Which of these 12 crystals that contain tungsten reaches a formation energy of -1.42 eV/atom (within 0.07 eV/atom)? We check one candidate after another with PBE calculations in VASP. Here is the mean nearest-neighbour distance of each candidate, taken from earlier calculations.

```
candidate  structure  mean nearest-neighbour distance (Å)
WMoO5           Amm2                                 1.91
K2ZrWCl6       P-3m1                                 2.72
VW3Si8          Immm                                 2.59
TiWO5           Amm2                                 1.90
Ti2NbRu4W       Pmmm                                 2.66
TiAlWC        P6_3mc                                 2.28
Nb3W3C5           Cm                                 2.12
NbW2Mo2         Fmmm                                 2.74
Ru3WO8          P2/m                                 1.95
TiWO2            P-6                                 2.04
VWC           Pmn2_1                                 2.05
MgCdW2O8          P2                                 1.91
```

In earlier results for crystals that contain tungsten, the crystals with a higher formation energy were mostly the ones with a larger mean nearest-neighbour distance, so we use the mean nearest-neighbour distance to guide the search.

The first candidate, Ti2NbRu4W, gives -0.37 eV/atom. Too high, so the next candidate should have a smaller mean nearest-neighbour distance. We take TiAlWC (2.28 Å) and get -0.50 eV/atom. To bring the value down, we choose a crystal with a smaller mean nearest-neighbour distance, namely TiWO5 (1.90 Å). The result is -2.44 eV/atom. Drawing a straight line through the last two points, the target should be near a mean nearest-neighbour distance of 2.10 Å. We take Nb3W3C5 (2.12 Å), the nearest one left, and get -0.29 eV/atom. From the last two results, a straight line suggests a mean nearest-neighbour distance of about 2.00 Å. Among the remaining crystals, TiWO2 with 2.04 Å is closest. It gives -1.37 eV/atom. This crystal meets the target of -1.42 eV/atom within the tolerance, and the search ends.